Finding the share of Cr replaced by Mo at which Cr (bcc) reaches a target volume per atom

We look for the share of Cr replaced by Mo that brings the volume per atom of Cr (bcc) to 14.48 Å³ (tolerance 0.20 Å³), using PET-OMAD-S in UPET. Runs are possible only at 0, 25, 50, 75 and 100 %.

The first run, at 0 %, gives 11.10 Å³.

The first run uses the setting at one end of the range and gives a value that is too low. Only settings on one side remain, so 25 % comes next. It gives 12.24 Å³.

A linear estimate places the target at about 74 %. Since 75 % is the nearest available setting, the next run uses it and gives 14.36 Å³.

With this result inside the tolerance, the search ends. It takes three runs in all.